This search looks among 8 crystals that contain gallium for a minimum direct gap of 1.1 eV within 0.1 eV. Each candidate is calculated in turn with G0W0@PBE in VASP 6.6.1. The crystal structures used here had been relaxed beforehand with PBE.

For all candidates the mean atomic mass is known in advance, as the table shows.

<table>
<tr><th>candidate</th><th>structure</th><th>mean atomic mass (u)</th></tr>
<tr><td>Ga2O3</td><td>R-3c</td><td>37.5</td></tr>
<tr><td>AlGa2N3</td><td>I-4m2</td><td>34.7</td></tr>
<tr><td>AlGa2SbAs2</td><td>Cm</td><td>73.0</td></tr>
<tr><td>Al5GaN6</td><td>P31m</td><td>24.1</td></tr>
<tr><td>AlGaInP3</td><td>Cm</td><td>50.7</td></tr>
<tr><td>GaInBN3</td><td>P3m1</td><td>39.6</td></tr>
<tr><td>GaIn3O6</td><td>R3</td><td>51.0</td></tr>
<tr><td>GaIn2BN4</td><td>Pm</td><td>45.8</td></tr>
</table>

Guiding the choice is a rule from earlier results for crystals that contain gallium: as mean atomic mass rises, minimum direct gap mostly falls.

A first calculation on AlGaInP3 yields 2.2 eV. Too high. Next is GaIn3O6, whose mean atomic mass of 51.0 u is higher, with a result of 2.3 eV. The result for GaIn3O6 moved away from the target, against the rule of thumb, so mean atomic mass is not all that counts. The search goes on. Since the result is above the target, AlGa2SbAs2 is chosen next for its higher mean atomic mass of 73.0 u. Its result is 1.1 eV. After three runs, AlGa2SbAs2 gives 1.1 eV, which is close enough to 1.1 eV.